**Looking through crystals that contain cadmium for a wanted band gap**

Aim: among 11 crystals that contain cadmium, find one with a band gap of 0.7 eV (tolerance 0.1 eV). Each candidate is calculated in turn with LDA, using Quantum ESPRESSO 7.5. These calculations use geometries relaxed earlier with PBE.

Known mean atomic mass for all candidates:

```
candidate      structure  mean atomic mass (u)
MgIn2Cd2SiO8          Cm                    45
Cd8Te3Se3S2           Pm                    99
Cd2Pb2Te2SeS          Pm                   126
CdHClO            P6_3mc                    41
Mg3Cd3Te2SeS3       P31m                    70
Cd12Te2Se9S           Cm                    98
Cd2SeS               R3m                    84
CdTe            wurtzite                   120
CaZnCdS3            P3m1                    52
Mg3Cd2TeS4           R3m                    55
ZnCd2S3             P3m1                    64
```

For crystals that contain cadmium, a higher mean atomic mass has mostly gone with a smaller band gap in earlier results. This guides the choice here.

For CdTe, taken first, the calculated band gap is 0.4 eV. Result below target. Next candidate Cd8Te3Se3S2, whose mean atomic mass of 99 u is lower. It gives 0.0 eV. Against the rule of thumb, Cd8Te3Se3S2 ends up further from the target. Evidently the mean atomic mass alone does not decide it. Continuing the search. Since the last result is too low, tried ZnCd2S3 (a lower mean atomic mass, 64 u) and got 0.9 eV. The last two results, joined by a straight line, meet the target at a mean atomic mass of about 72 u. Of the remaining crystals, Mg3Cd3Te2SeS3 (70 u) is closest. It gives 0.8 eV. Match found: this is the crystal that was looked for. Search closed.